Among 11 crystals that contain arsenic, a crystal with a mean nearest-neighbour distance of 2.4766 Å, to within 0.0200 Å, was sought. Candidates were calculated one after another with PET-MAD-S 1.6, using UPET.

The candidates are listed below together with their mean atomic mass, which was known in advance.

| candidate | structure | mean atomic mass (u) |
|---|---|---|
| Al4AsP2N | R3m | 32 |
| AlGa2InBi2As2 | Pm | 106 |
| Cu4BiAsP2S4 | Pm | 61 |
| BePbAs2 | R3m | 92 |
| Al5As3P2 | R3m | 42 |
| MgGeAs2 | I-42d | 62 |
| GaIn2As2P | I-4m2 | 80 |
| AlGa2In3As6 | P3m1 | 80 |
| CuAsN2 | P1 | 42 |
| Li6AsP | P-6m2 | 18 |
| CsAsF6 | R-3 | 40 |

For crystals that contain arsenic, previous results indicated that the mean atomic mass and the mean nearest-neighbour distance mostly rose together, those with a higher mean atomic mass having a larger mean nearest-neighbour distance. This informed the selection.

The first candidate was Al5As3P2, whose mean nearest-neighbour distance came out as 2.4067 Å.

The value lay below the target, so the search moved to a higher mean atomic mass. For Cu4BiAsP2S4, with 61 u, the calculation gave 2.2406 Å.

Against the expected tendency, Cu4BiAsP2S4 gave a value further from the target, so the mean atomic mass could not account for everything. Being too low, the result led to the choice of GaIn2As2P, a crystal with a higher mean atomic mass of 80 u, which yielded 2.5212 Å.

Being too high, the result led to the choice of MgGeAs2, a crystal with a lower mean atomic mass of 62 u, which yielded 2.4874 Å.

With this result the search was complete, as the crystal met the target.